Target: an elastic constant C33 of 34 GPa, within 8 GPa, among 13 crystals that contain cadmium. Candidates are calculated one at a time with MACE-MPA-0 in MACE. The table below lists the formation energy of every candidate, taken from earlier calculations.

```
candidate,structure,formation energy (eV/atom)
CdHgSeS,P3m1,-0.39
Mg3Zn2CdO6,P3m1,-2.07
NbAlCd2S6,R3,-0.71
CdSnTeS,R3m,-0.37
In2Cd3O6,R3m,-1.38
MgZnCd2Se4,I-4,-0.81
Mg3CdSiSnO8,R3m,-2.34
CdAl2O4,R3m,-2.53
CdSiSeC,P3m1,0.46
Cd4SiSnO8,I-4,-1.64
MgZnCd2Se2S2,P3m1,-0.83
In2CdSnO6,P-6m2,-1.44
Mg6CdTe5Se2,R3m,-0.92
```

Among crystals that contain cadmium, a higher formation energy mostly goes with a lower elastic constant C33, according to earlier results. The search uses this.

The first candidate is NbAlCd2S6, with an elastic constant C33 of 80 GPa. Too high. Next is CdSnTeS, with the higher formation energy of -0.37 eV/atom, giving 39 GPa. With a target of 34 GPa, this crystal meets the criterion, and no further crystals are needed.